The task is to find the biaxial strain in the (0001) plane at which Rh2Ir (CdI2 type) has a volume per atom of 13.86 Å³, allowing a deviation of 0.02 Å³. To do so, we perform calculations with PBE in VASP. The available settings are limited to -2.4, -1.6, -0.8 and 0 %, and the answer must be sought among these.

A first calculation is made at 0 %. The result is 14.19 Å³. The current value is too high. From physics we expect the following: stretching a crystal usually gives it more volume. Following this, we continue with -0.8 % and obtain 14.03 Å³. If we draw a straight line through the last two runs, it meets the target at roughly -1.65 %. We therefore take the nearest available setting, -1.6 %, and obtain 13.86 Å³. This lies within the tolerance, and we stop the search at this point.